This section finds the strain along [001] under uniaxial stress at which Ga2Te5 (I4/m) has a transverse strain of 0.25 %, within 0.05 %. The runs use AM05 in VASP. Runs are available only at -2.4, -1.2, +1.2 and +2.4 %.

At -2.4 %, the first run gives 0.59 %. The result so far is too high. Since a crystal that is stretched in one direction usually shrinks across it, the next setting is +1.2 %. It gives -0.19 %. A linear estimate from the last two runs puts the target near -0.8 %. The closest available setting is -1.2 %, which gives 0.23 %. The result is close enough to the target. The search took three runs.